### Finding a target surface energy among films that contain nitrogen

Among 10 films that contain nitrogen, we look for one whose surface energy is 1.149 J/m², to within 0.060 J/m². Each candidate is calculated separately with AM05, using SIESTA 5.4.2. The following table gives the mean nearest-neighbour distance for each candidate, as obtained in earlier calculations.

```
candidate      crystal structure    film  mean nearest-neighbour distance (Å)
YSc2N3(110)               I4/mmm   6.9 Å                               2.2085
Cd2NF(11-20)                R-3m   3.5 Å                               2.2167
InN(110)             zinc blende  12.5 Å                               2.1468
Na3N(11-20)               P6/mmm   6.6 Å                               2.3563
ZrNF(110)           half-Heusler   9.1 Å                               2.1480
Hf3C2N(001)               I4/mmm  13.7 Å                               2.2200
Ba2N(10-11)                 R-3m  16.8 Å                               2.6358
SrZnNF(100)               P4/nmm   5.5 Å                               2.1652
AlN(11-20)              wurtzite   4.7 Å                               1.8372
TiHgN2(11-20)               P3m1   6.9 Å                               1.9198
```

For films that contain nitrogen, earlier results suggest a simple trend: the mean nearest-neighbour distance and the surface energy tend to move in opposite directions, so a larger mean nearest-neighbour distance mostly means a lower surface energy. We let this trend guide the search.

Our starting candidate is Na3N(11-20). Its surface energy turns out to be 0.456 J/m². This is too low, so we turn to a crystal with a smaller mean nearest-neighbour distance: InN(110), whose mean nearest-neighbour distance is 2.1468 Å. It gives 1.358 J/m². The last two results give a linear estimate. The target should lie at a mean nearest-neighbour distance of about 2.1953 Å. Among those left, YSc2N3(110) is closest at 2.2085 Å. It yields 1.120 J/m². Since this falls within the tolerance, this crystal is the answer, found after three runs.